This entry tracks the search for the thickness of a film with (100) faces that brings the work function of RuO2 (rutile) to 5.819 eV, within 0.010 eV, using r2SCAN calculations in VASP. For the structures, we relied on a prior relaxation with PBEsol. We only have calculations at 4.5, 6.7, 8.9 and 11.2 Å, so those are the settings to choose from.

At 4.5 Å, the first result is 5.528 eV. At the end of the range, the first run gave a value that is too low. That leaves settings on one side only. Next is 6.7 Å, which gives 5.780 eV. Since the last step helped but not enough, we push on to 11.2 Å, which gives 5.814 eV. That result is within the tolerance, which ends the search.